This section determines the pressure that gives Pd2TeSe (P-6m2) a density of 7.618 g/cm³, within 0.020 g/cm³, from PBEsol calculations in VASP. The available settings are limited to 0, 1, 2 and 3 GPa.

We start at 0 GPa and obtain 7.463 g/cm³. So far the result is too low. From physics, pressure raises the density. This points to 1 GPa, and the run gives 7.562 g/cm³. From a straight line through the two most recent runs, the target lies at roughly 1.6 GPa. At 2 GPa, the closest available setting, we find 7.658 g/cm³. The target of 7.618 g/cm³ falls between the results of the adjacent settings 1 GPa and 2 GPa. Both miss the tolerance, so the search finds no suitable setting. The best of the two is 2 GPa, which gives 7.658 g/cm³, and a straight line between the results meets the target at about 1.6 GPa.